For SiGe2 (Imma), the band gap depends on the shear strain between [001] and [100]. Runs with mBJ in VASP find the shear strain between [001] and [100] that gives 1.018 eV, within 0.004 eV. These calculations start from structures relaxed with another method, r2SCAN. The available settings are 0, +0.75, +1.5 and +2.25 %. No other setting can be run.

At +0.75 %, the first run gives 1.007 eV.

This is too low. The direction is not yet known, so a second run is made at 0 %. It gives 1.016 eV. The target 1.018 eV is met within the tolerance. The search ends here.